The aim is to find the share of Hf replaced by Ti at which the lattice parameter a of ZrHf3O8 (I-42m) reaches 4.89 Å, within 0.01 Å. Calculations with PBE in CP2K answer this. The set of possible settings was limited to 0, 33.3, 66.7 and 100 %.

Run one is at 0 %, with a result of 5.08 Å. Since the first setting lies at one end of the range, a result that is too high leaves only one side open. The search moves to 66.7 %. This run gives 4.98 Å. The direction was right, but the step was too small. A run at 100 % goes further and yields 4.89 Å. The result falls within the tolerance. In total, the search took three runs.